We look for a work function of 4.65 eV, within 0.09 eV, among 12 films with (111) faces that contain tin. The candidates are calculated one after the other with PBE, run in GPAW. Earlier calculations give the mean nearest-neighbour distance of each candidate. The table below lists these values.

```
candidate       crystal structure                               film  mean nearest-neighbour distance (Å)
CeSn3(111)                      –             8 Å, Ce at the surface                                3.275
Mg4Hg2Sn3(111)                  –            12 Å, Hg at the surface                                2.876
La2CeSn9(111)                   –             8 Å, La at the surface                                3.304
Sn3F(111)                       –   12 Å, H-capped, F at the surface                                2.401
AgSn2(111)               fluorite                             15.7 Å                                2.910
CeY2Sn9(111)                    –              8 Å, Y at the surface                                3.253
Mg4In2Sn3(111)                  –            12 Å, In at the surface                                2.974
AuSnBi(111)                     –             8 Å, Sn at the surface                                3.026
PtSn2(111)               fluorite                              3.8 Å                                2.811
Pd3Sn(111)             Cu3Au type                              7.0 Å                                2.818
Sn3Cl(111)                      –  12 Å, H-capped, Cl at the surface                                2.613
Sn3Br(111)                      –  12 Å, H-capped, Br at the surface                                2.691
```

Earlier results for films with (111) faces that contain tin show that those with a larger mean nearest-neighbour distance mostly have a smaller work function. We use this to guide the choice. We start the search with La2CeSn9(111) and obtain 3.77 eV. Too low. To bring the value up, we move to a smaller mean nearest-neighbour distance. The next candidate is AuSnBi(111) with 3.026 Å, and it gives 4.01 eV. The result falls short of the target. So we look for a smaller mean nearest-neighbour distance and take Mg4Hg2Sn3(111), with 2.876 Å. Its result is 4.10 eV. That is too low, so next we pick a crystal with a smaller mean nearest-neighbour distance: Sn3Br(111), at 2.691 Å. It gives 5.78 eV. Following the straight line through the last two results leads to a mean nearest-neighbour distance near 2.815 Å. The best match left is Pd3Sn(111), at 2.818 Å. Its value is 4.69 eV. This is within the tolerance of the target, so this crystal is the one we were looking for.